We looked for the biaxial strain in the (010) plane that brings the density of Ge2Sb2Se5 (Cm) to 5.304 g/cm³, with a tolerance of 0.020 g/cm³, using r2SCAN in VASP 6.6.1. Our choice was restricted to the settings we could actually run, which were -0.8, 0, +0.8 and +1.6 %.

The first run, at 0 %, gives 5.423 g/cm³. So far the value is too high. We know that stretching a crystal usually lowers its density, so the next step was +0.8 %, which gave 5.342 g/cm³. Since the last step helped but did not reach the target, we continued to +1.6 %, which gives 5.261 g/cm³. Neither +0.8 % nor +1.6 % gets within the tolerance of the target, even though 5.304 g/cm³ lies between their results and no setting lies between them. The best we have is +0.8 % at 5.342 g/cm³. Interpolating linearly gives an estimate of about +1.18 %.